# Finding the biaxial strain in the (10-10) plane that gives LiNbO2 (P6_3/mmc) the desired maximum zone-centre phonon frequency without LO shift

The search described below seeks the biaxial strain in the (10-10) plane at which LiNbO2 (P6_3/mmc) has a maximum zone-centre phonon frequency without LO shift of 746.5 cm⁻¹, within 2.0 cm⁻¹, with every run done with HSE06 in the unnamed code. Runs are available at -2, -1, 0, +1 and +2 % and at no other settings, which means the setting in question can only be one of these.

At 0 %, the first value obtained is 733.7 cm⁻¹. As the result is too low and the direction of change is not yet known, the next run is placed at +1 %, which yields 725.4 cm⁻¹.

Drawing a straight line through the two most recent points puts the target at roughly -1.5 %, and the run at -2 %, the nearest available setting, yields 752.0 cm⁻¹. A linear estimate from the last two results places the target near -1.4 %. The closest setting available is -1 %, where the value is 742.6 cm⁻¹. The search ended without a setting inside the tolerance. Between the neighbouring settings -2 % and -1 %, the results bracket 746.5 cm⁻¹, yet both miss it by too much. The closest is -1 % with 742.6 cm⁻¹, while linear interpolation places the target near -1.4 %.